I looked for the biaxial strain in the (100) plane at which MgSiAs2 (I-42d) has a mean nearest-neighbour distance of 2.387 Å, within 0.002 Å. The runs used LDA in SIESTA. Keep in mind that the settings are limited to -4.5, -3, -1.5 and 0 %.

I began with a run at 0 %. It came out at 2.420 Å. So far the value is too high. Since stretching a crystal usually moves its atoms apart, the next setting should be -3 %. It gives 2.397 Å.

A straight line through the last two runs reaches the target at about -4.3 %. The nearest available setting is -4.5 %. It gave 2.386 Å. This lies within the tolerance of the target. The search took three runs.